# Search among crystals of space group Pmmm for a target mean nearest-neighbour distance

Of 10 crystals of space group Pmmm, one was sought with a mean nearest-neighbour distance of 2.075 Å, within 0.020 Å. The mean nearest-neighbour distance was calculated candidate by candidate, using revPBE in SIESTA 5.4.2.

The table gives the known mean atomic mass of every candidate.

| candidate | mean atomic mass (u) |
|---|---|
| Na3InO2 | 36 |
| BaSrZrTiO6 | 46 |
| Al3InN4 | 31 |
| SrCuSO | 50 |
| KNaTaNbO6 | 43 |
| TiAlCoNi | 48 |
| SrCoSO | 49 |
| Ti3NbSi4 | 44 |
| TiAlCoPt | 82 |
| TiAlCoCu | 49 |

Among crystals of space group Pmmm, a higher mean atomic mass had mostly gone with a larger mean nearest-neighbour distance in earlier results. The search was steered by this. The first crystal calculated was TiAlCoCu, with a result of 2.549 Å. Too high, so a crystal with a lower mean atomic mass was taken next: Al3InN4 (mean atomic mass 31 u). It gave 2.072 Å. That matched the target of 2.075 Å within the tolerance, and the search among crystals stopped here.